**Finding the right thickness of a film with (10-10) faces for the ionisation energy of GaSb (wurtzite)**

This search looks for the thickness of a film with (10-10) faces that gives GaSb (wurtzite) an ionisation energy of 4.587 eV, within 0.030 eV. Each run is a calculation with PBEsol in GPAW 26.7.0. Runs were possible at a fixed set of values, namely 3.7, 7.5, 11.2 and 14.9 Å.

A first run at 14.9 Å returns 4.461 eV.

Starting at one end of the range gave a value below the target. The search can now only go in one direction. It continues with 7.5 Å. The result there is 4.579 eV.

That is within the tolerance, so the search ends here.